# Which of the crystals that contain cadmium has the wanted mean nearest-neighbour distance

We are looking for a mean nearest-neighbour distance of 2.503 Å, within 0.030 Å, among 13 crystals that contain cadmium. The mean nearest-neighbour distance is calculated for one crystal at a time, with PET-OMat-S in UPET 0.3.1. Each candidate's mean atomic mass is known in advance and listed here.

| candidate | structure | mean atomic mass (u) |
|---|---|---|
| Cd2Sn4Se3S3 | P2/m | 86 |
| La2CdAu4Ge | R-3m | 156 |
| MgCd2Te2S | Imm2 | 89 |
| Mg6Cd2Se3S5 | P3m1 | 48 |
| ZnCd5S6 | Cm | 68 |
| Mg3CdO4 | P3m1 | 31 |
| Cd3FeO4 | Fmmm | 57 |
| Cd6TeS5 | P3m1 | 80 |
| Hf4ZnCdO10 | Amm2 | 66 |
| Cd3Br4F2 | I4/mmm | 77 |
| MgCd4Te5 | I-4m2 | 111 |
| Mn3CdTe4 | P-43m | 98 |
| Mg2Cd2TeSe3 | Cm | 80 |

Earlier results for crystals that contain cadmium show that those with a higher mean atomic mass mostly have a larger mean nearest-neighbour distance. We use this to guide the choice. Our first calculation is for Cd2Sn4Se3S3, and it gives a mean nearest-neighbour distance of 2.877 Å. That's above the target. Next is Cd3FeO4, whose mean atomic mass is lower at 57 u, and it gives 2.111 Å. From the last two results, a straight line points to a mean atomic mass of about 72 u. Among those left, ZnCd5S6 is closest with 68 u. The calculation gives 2.482 Å. So this crystal is the one we were looking for.